Our goal was a lattice parameter a of 5.733 Å, within 0.003 Å, for GeSb2Se4 (I-4m2). The question was which pressure gave this, and we found out by calculation with PBE in VASP. We restricted ourselves to 0, 0.5, 1 and 1.5 GPa, because no calculations could be carried out at any other setting.

Our first run was at 0 GPa. It gave 5.739 Å. We were too high at this stage. Since pressure usually shortens the lattice parameters, we moved to 1 GPa, on the side that should correct this. That run gave 5.706 Å. With the target between the results at 0 GPa and 1 GPa, we chose 0.5 GPa as the next setting. It gave 5.723 Å. The search finished with no match. Between the neighbouring settings 0 GPa and 0.5 GPa the result passed through the target of 5.733 Å, but neither run came within the tolerance. The closer of the two was 0 GPa, which gave 5.739 Å. A straight line through both results reached the target at about 0.19 GPa.